# Looking for the right minimum direct gap among crystals that contain carbon

Which of 8 crystals that contain carbon has a minimum direct gap of 3.302 eV, within 0.100 eV? Calculations with PBEsol+D3 in SIESTA 5.4.2, one candidate at a time, can find out. Before these calculations, the crystal structures had been relaxed with PBEsol. Known values of mean atomic mass for all candidates are collected below.

```
candidate	structure	mean atomic mass (u)
Si6SnC7	R3m	27
LiC	Immm	9
Sn2CO6	C222	38
SiC	zinc blende	20
Si2CO6	C222	18
Ge5PbC6	P3m1	54
Sn5PbC6	P3m1	73
Ge2CO6	C222	28
```

A useful pattern holds for crystals that contain carbon in earlier results: a higher mean atomic mass mostly comes with a smaller minimum direct gap. First up is Sn5PbC6, with a result of 0.579 eV. Since the value is below the target, Sn2CO6 follows, its mean atomic mass of 38 u being lower. It returns 1.626 eV. To bring the value up, a crystal with a lower mean atomic mass is chosen: Si2CO6, at 18 u. It gives 6.085 eV. Joining the last two results with a straight line points to a mean atomic mass of roughly 30 u. That makes Ge2CO6, with 28 u, the next choice. It returns 3.325 eV. That matches the target of 3.302 eV, so this crystal is the one sought.